The aim is to find, among 11 crystals of space group Imm2, one with a formation energy of -1.044 eV/atom (tolerance 0.060 eV/atom). Each candidate is calculated in turn with PBEsol in VASP.

For reference, here is the mean nearest-neighbour distance of every candidate, taken from earlier calculations:

| candidate | mean nearest-neighbour distance (Å) |
|---|---|
| FeNiPd | 2.526 |
| Al2GaAsP2 | 2.385 |
| Hg3TeSeS | 2.646 |
| TiNbVN3 | 2.077 |
| WMo3C4 | 2.182 |
| TaCrN2 | 2.104 |
| Zn5Te2Se2S | 2.462 |
| Cd4HgTe4S | 2.699 |
| HfTaGeO6 | 2.103 |
| Al4In4Bi4As3P | 2.583 |
| HfTaWN3 | 2.155 |

Earlier results for crystals of space group Imm2 show that those with a larger mean nearest-neighbour distance mostly have a higher formation energy. That guides the choice here.

1. The calculated formation energy of FeNiPd, the first candidate, is -0.035 eV/atom.
2. The result is too high. WMo3C4, whose mean nearest-neighbour distance is 2.182 Å and so smaller, gives -0.227 eV/atom.
3. Above target, so the next candidate has a smaller mean nearest-neighbour distance: HfTaGeO6 at 2.103 Å. It gives -2.544 eV/atom.
4. A straight line through the last two results puts the target at a mean nearest-neighbour distance of about 2.154 Å. The closest remaining candidate is HfTaWN3 (2.155 Å), which gives -1.032 eV/atom.

This crystal meets the target within the tolerance. Total: four runs.